Tuning the mean nearest-neighbour distance of NaAlSi (P4/nmm) by biaxial strain in the (001) plane

The aim is to find the biaxial strain in the (001) plane at which NaAlSi (P4/nmm) has a mean nearest-neighbour distance of 2.7686 Å, within 0.0010 Å. Method: PET-OMat-S in UPET. Calculations can be done at 0, +0.75, +1.5 and +2.25 % and at no other setting.

At 0 % the result is 2.7649 Å. +1.5 % comes next, because stretching a crystal usually moves its atoms apart and the value so far is too low. It gives 2.7727 Å. The last two results, joined by a straight line, hit the target at about +0.71 %. A run at +0.75 %, the nearest setting, gives 2.7717 Å. Between 0 % and +0.75 % the result crosses 2.7686 Å, yet neither setting lands within the tolerance. No setting in between is available. The nearest result is 2.7717 Å, from +0.75 %. Interpolating linearly gives about +0.41 %.